Here the target is a work function of 4.072 eV, within 0.100 eV. There are 10 films with (11-20) faces to choose from. We work through them one at a time with PBEsol in SIESTA.

Each candidate's mean nearest-neighbour distance is already known from earlier work. Here they are.

```
candidate        crystal structure                     film  mean nearest-neighbour distance (Å)
Ta2Nb3N5(11-20)                  –   7 Å, Ta at the surface                               2.1279
SrLa(11-20)                      –   8 Å, Sr at the surface                               3.6667
NbP(11-20)                 WC type                    8.2 Å                               2.4794
FeCoNi(11-20)                 P3m1                    3.7 Å                               2.3221
BaSrLa2(11-20)                   –   8 Å, Ba at the surface                               3.6787
CaGe2(11-20)                  R-3m                    8.0 Å                               2.6403
ZrHf2(11-20)                     –  10 Å, Zr at the surface                               3.0167
TaHgS2(11-20)                 R-3m                    6.6 Å                               2.4595
GaCuTe2(11-20)                R-3m                    8.1 Å                               2.6704
Ti2Nb(11-20)                     –   9 Å, Nb at the surface                               2.7119
```

Among films with (11-20) faces, a larger mean nearest-neighbour distance mostly goes with a smaller work function. We use this to choose the next candidate.

Start with CaGe2(11-20). The calculated work function is 3.548 eV. A smaller mean nearest-neighbour distance should bring the value up. So we try TaHgS2(11-20), at 2.4595 Å. The result is 4.778 eV. Drawing a straight line through the last two results suggests a mean nearest-neighbour distance of about 2.5633 Å. Next is NbP(11-20), which comes nearest with 2.4794 Å. It returns 3.850 eV. No match, then. The mean nearest-neighbour distance of the wanted crystal ought to lie between 2.4595 Å and 2.4794 Å. That follows from the results and from the rule that guided the search. Yet none of the remaining candidates has a mean nearest-neighbour distance in that range. The best result was for NbP(11-20): 3.850 eV.